### Search among crystals of space group P3m1 for a set elastic constant C44

Goal: among 10 crystals of space group P3m1, find one with an elastic constant C44 of 33 GPa (tolerance 7 GPa). Each candidate is calculated separately in UPET 0.3.1 at the PET-MAD-S 1.6 level. The table below gives the volume per atom of the candidates as found in earlier calculations.

| candidate | volume per atom (Å³) |
|---|---|
| NbVCN | 9.9 |
| HfTa2CN2 | 11.2 |
| Ti2VCN2 | 9.4 |
| GaInSb2 | 32.0 |
| HfTi4NbC6 | 10.8 |
| Mg2HgTe2S | 30.6 |
| Al2InBSb4 | 27.9 |
| Al4Sb2AsP | 25.5 |
| Si5SnC6 | 11.3 |
| YScGaN3 | 11.7 |

Earlier results for crystals of space group P3m1 show that those with a larger volume per atom mostly have a lower elastic constant C44. This guides the choice.

Run 1 is HfTa2CN2. Result: 176 GPa.

Since the value is too high, a crystal with a larger volume per atom is chosen next. This is Mg2HgTe2S, with 30.6 Å³, and it gives 13 GPa.

The last two results, joined by a straight line, point to a volume per atom of about 28.2 Å³. Taking Al2InBSb4, at 27.9 Å³, gives 25 GPa.

On a linear estimate, the required volume per atom is about 26.1 Å³. The nearest remaining crystal, Al4Sb2AsP with 25.5 Å³, gives 29 GPa.

This is the crystal that was looked for, so the search stops here.